To find which of 14 crystals that contain indium has an effective hole mass of 0.585 mₑ within 0.030 mₑ, I calculated the effective hole mass for one candidate at a time with PBEsol in GPAW.

Earlier calculations give the following band gaps for the candidates:

\begin{tabular}{lrr}
\hline
candidate & structure & band gap (eV) \\
\hline
Li2AlInS4 & I-4 & 2.87 \\
Ga4InAs4P & I-4 & 0.53 \\
AlGaInAs3 & Imm2 & 0.48 \\
Na5InSe4 & P2\_1/m & 1.42 \\
RbMgInP2 & P-4m2 & 0.88 \\
Al2In3SbAs4 & Cm & 0.31 \\
Al2In2SeS5 & C2 & 1.16 \\
Cs2InBiF6 & Fm-3m & 1.83 \\
LaSc4InN6 & C2/m & 0.85 \\
Ga2InAsP2 & Imm2 & 0.64 \\
ScAl2InO6 & P-3m1 & 2.93 \\
YInPb2Se5 & Cmc2\_1 & 1.24 \\
Al5InAs3P3 & P1 & 1.36 \\
Sc2GaInO6 & P-3m1 & 2.07 \\
\hline
\end{tabular}

For crystals that contain indium, previous results suggest that the band gap and the effective hole mass tend to rise together. So a candidate with a larger band gap is likely to have a larger effective hole mass as well.

The first candidate is RbMgInP2, and its effective hole mass comes out at 0.716 mₑ. To bring the value down, the next candidate needs a smaller band gap. That is Ga4InAs4P, with 0.53 eV, which gives 0.083 mₑ. The linear estimate through the last two runs is a band gap near 0.81 eV. The best match left is LaSc4InN6, with 0.85 eV, giving 0.501 mₑ. Result after three runs: no crystal found. What we computed and the rule behind the search both point to a band gap between 0.85 eV and 0.88 eV for the crystal we are after. Every untried candidate falls outside that range. The closest was LaSc4InN6, at 0.501 mₑ.